For InN (wurtzite), the volume per atom is to reach 24.4 Å³, within 0.5 Å³. The share of N replaced by P needed for this is found with r2SCAN calculations in VASP. Values can be obtained at 0, 25, 50, 87.5 and 100 %, but not in between.

The search starts at 25 %. This gives 17.8 Å³. This lies below the target. To find the direction, a second run is made at 50 %. The result is 20.2 Å³. The result moved the right way, not far enough. The search goes on to 87.5 %, which gives 24.2 Å³. This lies close enough to the target of 24.4 Å³. The search stops after three runs.